Finding the biaxial strain in the (001) plane that sets the volume per atom of CsCdCl3 (cubic perovskite)

This search looks for the biaxial strain in the (001) plane at which the volume per atom of CsCdCl3 (cubic perovskite) comes to 28.362 Å³, within 0.090 Å³. Each run uses PBEsol+D3 in GPAW. Only the values 0, +1.5, +3 and +4.5 % can be sampled in the calculations.

The first run, at 0 %, gives 27.782 Å³.

The last value was too low. It is known that stretching a crystal usually gives it more volume. This points to +1.5 % as the next setting. The run gave 28.334 Å³.

This value is close enough to the target. The search is complete after two runs.